### Choosing the pressure at which AgPtRu2 (P3m1) attains a required lattice parameter a

This section looks for the pressure at which the lattice parameter a of AgPtRu2 (P3m1) comes to 2.6897 Å (to within 0.0020 Å). The calculations use LDA in SIESTA. Calculations can be run only at the following settings: 0, 4, 8 and 12 GPa.

Starting at 12 GPa, we obtain 2.6814 Å.

So far the result is too low. Given that pressure usually shortens the lattice parameters, the setting on the side indicated is 4 GPa, and it yields 2.7020 Å.

A linear estimate from the last two runs puts the target at roughly 8.8 GPa. We therefore run at 8 GPa, the closest available setting, and obtain 2.6907 Å.

The result falls within the tolerance, so no further runs are needed. In all, three runs were made.

The following table summarises each run in turn, in the order in which the calculations were done.

```
pressure (GPa)   a (Å)
12              2.6814
4               2.7020
8               2.6907
```